Setting the minimum direct gap of Ga3AlN4 (P-43m) by way of the biaxial strain in the (001) plane

The question is at what biaxial strain in the (001) plane the minimum direct gap of Ga3AlN4 (P-43m) equals 3.861 eV, give or take 0.010 eV. Each run is a GLLB-SC calculation in GPAW 26.7.0. Before the calculations, each structure was relaxed with PBEsol. The available settings are -0.8, 0, +0.8 and +1.6 %, and no others.

The first run, at 0 %, gives 3.822 eV.

That falls short of the target. A second run at +1.6 % should show the direction, and it gives 3.575 eV.

Since the last step led away from the target, the next run is at -0.8 %, on the opposite side. It gives 3.864 eV.

That is within the tolerance, so the search stops here.

By interpolation between the runs, the exact target of 3.861 eV would lie at about -0.743 %.

Below is a summary of the runs, in the sequence they were carried out.

| strain (%) | minimum direct gap (eV) |
|---|---|
| 0 | 3.822 |
| 1.6 | 3.575 |
| -0.8 | 3.864 |